### The c-axis lattice thermal conductivity at 300 K of ZnS (wurtzite) as a function of biaxial strain in the (0001) plane: locating the target

For ZnS (wurtzite), we are looking for the biaxial strain in the (0001) plane that gives a c-axis lattice thermal conductivity at 300 K of 45 W/(m K) within 1 W/(m K). Each run is a PBEsol calculation in GPAW. The available settings are -0.8, 0, +0.8 and +1.6 %, and nothing in between can be run.

First up is the run at 0 %, which gives 42 W/(m K). Since the value is too low and one run can't show the direction, we checked +1.6 % as well, which gives 36 W/(m K). Following a straight line through the last two runs, the target should be near -0.80 %. At -0.8 %, the nearest setting available, we get 45 W/(m K). That is within the tolerance, so the search ends here after three runs.

Below is the complete list of runs, kept in the order they were made.

```
strain (%)  c-axis lattice thermal conductivity at 300 K (W/(m K))
0                                                               42
1.6                                                             36
-0.8                                                            45
```